You vary the share of Ga replaced by Al for Ga8As7P (Cm) until its longitudinal speed of sound comes to 5.77 km/s within 0.06 km/s. The calculations run in MACE with MACE-MPA-0. Only the settings 25, 62.5, 75 and 100 % are available for runs.

The first run, at 62.5 %, gives 5.59 km/s. The result falls short of the target. A second run at 25 % shows the direction and gives 5.09 km/s. The last two runs, joined by a straight line, suggest about 76 %. The closest available choice is 75 %, and it yields 5.79 km/s. The value is within the tolerance, and the search ends after three runs.